This search goes through 9 films that contain cadmium looking for an ionisation energy of 5.85 eV within 0.02 eV. The ionisation energy of each candidate comes from a separate PBE+D3 calculation in SIESTA 5.4.2. For reference, the candidates and their band gaps from earlier calculations are:

```
candidate          crystal structure    film  band gap (eV)
MgZn3CdSe5(11-20)                R3m   8.2 Å           2.14
ZnCdTeSe(11-20)                  R3m   4.3 Å           2.24
CdS(110)                 zinc blende  10.3 Å           1.75
CdSO4(100)                    Pmn2_1   6.6 Å           2.64
CdHgTeS(11-20)                   R3m   4.4 Å           1.82
CdO(110)                 zinc blende  14.6 Å           0.41
CdHgSeS(11-20)                   R3m   4.2 Å           1.78
Cd4SeS3(010)                      Cm   4.2 Å           2.52
Cd2PI(11-20)                     R3m   6.5 Å           1.64
```

Previous results for films that contain cadmium show ionisation energy mostly increasing with band gap, so the candidates are chosen with that in mind. For CdSO4(100), the first candidate, we get 7.43 eV. We need to come down, so we try Cd2PI(11-20), whose band gap of 1.64 eV is smaller. The calculation gives 5.17 eV. The last two results, joined by a straight line, point to a band gap near 1.94 eV. Running CdHgTeS(11-20), whose band gap of 1.82 eV is the nearest among those left, gives 5.51 eV. From the last two results, a linear estimate gives a band gap of about 2.00 eV. MgZn3CdSe5(11-20), at 2.14 eV, is the closest remaining candidate, and the calculation gives 5.85 eV. This crystal meets the target within the tolerance. The search took four runs in total.